The task is to find which of 11 oxygen vacancies has a defect formation energy of 3.85 eV, within 0.10 eV. For this, the defect formation energy of one candidate after another is calculated with PBEsol, using GPAW 26.7.0. From earlier calculations, the outward shift of the neighbours is already available for every candidate. These values are shown below.

```
candidate,crystal structure,defect,mean outward shift of neighbours (Å)
Mg3ZnO4,Pm-3m,"O vacancy (next to 6 Mg), cell of 31 atoms",0.02
WO2F2,–,"O vacancy, sheet, cell of 19 atoms",0.15
ZrTiO4,Pmc2_1,"O vacancy (next to 1 Ti and 2 Zr), cell of 23 atoms",-0.04
ZrHfO4,Pc,"O vacancy (site 4 of 4), cell of 23 atoms",0.00
NaScO2,R-3m,"O vacancy, cell of 27 atoms",0.05
SiGeO4,C222_1,"O vacancy (site 1 of 2), cell of 23 atoms",-0.28
Si3SnO8,Cmmm,"O vacancy (next to 3 Si), cell of 23 atoms",0.00
GeO2,Pnnm,"O vacancy, −1% biaxial strain in the (100) plane, cell of 23 atoms",-0.06
GeSn3O8,Immm,"O vacancy (site 1 of 3), cell of 23 atoms",-0.16
RuO2,P4_2/mnm,"O vacancy, cell of 23 atoms",-0.01
Zr2SiGeO8,I-4,"O vacancy (next to 1 Si), cell of 23 atoms",-0.21
```

The choice of candidates can be guided by earlier results for oxygen vacancies. In those, the defect formation energy was mostly higher when the outward shift of the neighbours was larger. The first candidate is the O vacancy in GeO2, for which a defect formation energy of 1.97 eV is obtained. The value is too low. The next candidate is therefore the O vacancy in NaScO2, whose outward shift of the neighbours of 0.05 Å is larger, and 6.76 eV is found for it. If a straight line is drawn through the last two results, the target is expected at an outward shift of the neighbours of about -0.02 Å. The closest candidate left is the O vacancy in RuO2 (-0.01 Å), for which 3.84 eV is obtained. The crystal that was sought has thus been found.